The task is to find the strain along [001] under uniaxial stress at which HfSiGe2O8 (Pmmm) has a density of 6.62 g/cm³, to within 0.01 g/cm³. I use PBEsol in VASP 6.6.1 for the runs. Runs are possible at 0, +0.5, +1 and +1.5 %, and at no settings outside this list.

Starting at 0 %, I get 6.71 g/cm³. At this point the result was too high. It is known that stretching a crystal usually lowers its density, so the next run used +0.5 % and gave 6.68 g/cm³. The straight line through the last two results crosses the target at about +1.50 %. At the nearest setting, +1.5 %, I get 6.62 g/cm³. The search is complete after three runs, as the result falls within the tolerance.